Search over biaxial strain in its plane for a chosen minimum optical phonon frequency in WMoS4 (single layer)

Runs with PBE in VASP are used to find the biaxial strain in its plane at which WMoS4 (single layer) has a minimum optical phonon frequency of 135.8 cm⁻¹, to within 0.6 cm⁻¹. Calculations are available only at the following settings: -2, -1, 0, +1 and +2 %.

At 0 %, the first run yields 141.7 cm⁻¹. That exceeds the target, but one point alone does not indicate which way to go. A second run at +2 % gives 136.0 cm⁻¹. This is within the tolerance, and the search ends after two runs.